# Finding the biaxial strain in the (0001) plane that gives MgGeN2 (P3m1) a target volume per atom

We ask at which biaxial strain in the (0001) plane the volume per atom of MgGeN2 (P3m1) reaches 12.107 Å³, within 0.020 Å³. We answer this with PBEsol calculations in Quantum ESPRESSO. Calculations are available only at -0.75, 0, +0.75 and +1.5 %.

We begin with 0 %, which gives 11.981 Å³. The result to date is too low. The next step follows from the fact that stretching a crystal usually gives it more volume. Setting +1.5 % gives 12.254 Å³.

A straight line through the last two runs reaches the target near +0.69 %. The nearest available setting is +0.75 %. It gives 12.118 Å³. The search is complete after three runs, as this result lies within the tolerance.